Question: at which biaxial strain in the (0001) plane does the strain normal to the plane of AlInSbP (R3m) reach 1.2 %, within 0.1 %? We answer this with LDA calculations in CP2K. Runs can be done at -2, -1, +1 and +2 % and nowhere else. Any answer has to come from one of these settings.

Starting point: +2 %. This gives -1.1 %. So far the result is too low. From physics, a crystal that is stretched in a plane usually gets thinner across it. The next setting is chosen on the side this points to. +1 % gives -0.5 %. The last two runs suggest, by a straight line, a setting of about -1.8 %. The closest we can use is -2 %. It gives 1.2 %. That is within the tolerance of the target. The search ends here.

Here is the full list of runs. The order is the order in which they were made.

<table>
<tr><th>strain (%)</th><th>normal strain (%)</th></tr>
<tr><td>2</td><td>-1.1</td></tr>
<tr><td>1</td><td>-0.5</td></tr>
<tr><td>-2</td><td>1.2</td></tr>
</table>